This search goes through 12 films that contain magnesium to find a band gap of 1.33 eV, within 0.10 eV. We calculate the band gap with PBE in Quantum ESPRESSO 7.5 for one crystal at a time. We know the mean nearest-neighbour distance of each candidate from earlier calculations, and the table shows these values.

| candidate | crystal structure | film | mean nearest-neighbour distance (Å) |
|---|---|---|---|
| MgCuAs(001) | P4/nmm | 6.3 Å | 2.684 |
| Mg3Au(0001) | – | 8 Å, Mg at the surface | 2.779 |
| MgSb2O6(100) | P4_2/mnm | 9.5 Å | 1.989 |
| MgCd4Te5(100) | Imm2 | 9.3 Å | 2.805 |
| MgSiO3(100) | C2/m | 18.8 Å | 1.716 |
| Mg2ZnO3(001) | Immm | 13.6 Å | 2.077 |
| Sr2MgB2O6(100) | C2/m | 12.0 Å | 1.670 |
| MgSnO3(0001) | R-3 | 14.3 Å | 2.029 |
| MgTe(110) | zinc blende | 11.5 Å | 2.773 |
| MgZnO2(010) | C2/m | 4.6 Å | 2.038 |
| Mg2Zn2ClF7(100) | – | 13 Å, Cl at the surface | 2.059 |
| Mg5Zn(10-11) | – | 11 Å, Zn at the surface | 2.989 |

Earlier results for films that contain magnesium guide the search. In these crystals, the band gap is mostly smaller when the mean nearest-neighbour distance is larger. Starting with MgSnO3(0001), we find a band gap of 2.78 eV. This is too high, so the next candidate has a larger mean nearest-neighbour distance: MgCuAs(001), with 2.684 Å. It gives 0.00 eV. Too low, so we pick a crystal with a smaller mean nearest-neighbour distance, namely Mg2ZnO3(001) at 2.077 Å. It yields 1.45 eV. The search ends here without a match. The results so far, together with the rule that guides the search, place the wanted crystal at a mean nearest-neighbour distance between 2.077 Å and 2.684 Å, but none of the untried candidates falls in that range. The closest result is that of Mg2ZnO3(001), at 1.45 eV.